# Selection of a crystal with a given formation energy from crystals that contain lanthanum

Among 13 crystals that contain lanthanum, one with a formation energy of -2.331 eV/atom ± 0.100 eV/atom is to be found. LDA calculations in CP2K are made for one candidate at a time.

From earlier calculations, the following values of mean nearest-neighbour distance are available for the candidates:

| candidate | structure | mean nearest-neighbour distance (Å) |
|---|---|---|
| LaYH6O6 | P-6 | 1.188 |
| LaIO | P4/nmm | 2.722 |
| LaYGeI2 | P2/m | 3.004 |
| LaYGeI2 | R3m | 3.021 |
| La3Sn | Cu3Au type | 3.497 |
| LaSn2Pb | P4/mmm | 3.359 |
| LaTi2O6 | I-42m | 1.981 |
| LaAlO3 | P3m1 | 2.041 |
| LaSn3 | Cu3Au type | 3.331 |
| LaMgScO4 | I4mm | 1.964 |
| La2I3Cl3 | Amm2 | 3.000 |
| La2SeCl2F2 | R-3m | 2.655 |
| LaAlO3 | cubic perovskite | 2.027 |

For crystals that contain lanthanum, earlier results indicate that the formation energy is mostly higher when the mean nearest-neighbour distance is larger. This trend was applied when selecting candidates.

A first calculation for LaAlO3 (cubic perovskite) yields -3.659 eV/atom.

Too low a value is found, so the search moves to a larger mean nearest-neighbour distance. For LaIO, with 2.722 Å, -3.140 eV/atom is obtained.

Since the value is too low, a larger mean nearest-neighbour distance is looked for. LaSn3 (3.331 Å) is chosen and gives -0.567 eV/atom.

Fitting a straight line to the last two results gives a mean nearest-neighbour distance of about 2.913 Å. So La2I3Cl3 is next, at 3.000 Å. Its result is -2.292 eV/atom.

The search is complete at this point. The crystal sought is this one, found after four runs.